# Finding the strain along [001] under uniaxial stress that gives BaSnO3 (cubic perovskite) a chosen volume per atom

Which strain along [001] under uniaxial stress gives BaSnO3 (cubic perovskite) a volume per atom of 13.98 Å³? A deviation of up to 0.01 Å³ is accepted. The volume per atom is calculated with rigid-ion Morse in LAMMPS 22 Jul 2025. The available settings are -1, 0, +1 and +2 %. No others can be computed.

We start at 0 % and get 14.04 Å³.

The value so far is too high. Since stretching a crystal usually gives it more volume, the next setting is -1 %. It gives 13.98 Å³.

This meets the target, 13.98 Å³, within the tolerance. The search took two runs.